**Screening of crystals that contain aluminium for a target value of effective hole mass**

For 14 crystals that contain aluminium, the task is to find one whose effective hole mass equals 0.19 mₑ within 0.04 mₑ, by calculating the effective hole mass of single candidates in the unnamed code with HISS. For each candidate, the minimum direct gap has been obtained in earlier calculations. These values are listed here.

```
candidate,minimum direct gap (eV)
Mg2AlAgSe4 (I-42m),3.423
Al2Cu2SeS3 (C2),3.483
Al2GaIn2N5 (R3m),2.741
Sc2Al2InN5 (C2/m),3.866
Al2Ga4Sb3P3 (P3m1),0.527
Al2GaIn2As5 (R3m),1.420
Zn2AlAuTe4 (I-42m),2.095
NaZn2AlTe4 (I-42m),2.490
Al2Ga4P3N3 (P3m1),0.561
Li3AlGa2O6 (P-31m),8.080
Al6SbAs4P (P3m1),1.657
Zn2AlAgTe4 (I-42m),2.422
Al2GaIn2Sb5 (R3m),0.916
Al2Ga4As3P3 (P3m1),2.230
```

The choice of candidates is guided by earlier results for crystals that contain aluminium, in which a larger minimum direct gap mostly goes with a larger effective hole mass.

The search begins with Al2GaIn2N5, giving 0.60 mₑ. To bring the value down, the search moved to a smaller minimum direct gap: Al2Ga4P3N3, with 0.561 eV, gave 0.33 mₑ. As the last result is too high, Al2Ga4Sb3P3, with a smaller minimum direct gap (0.527 eV), was calculated next and gave 0.23 mₑ. The result lies within the tolerance, and the crystal is taken as the one that was looked for.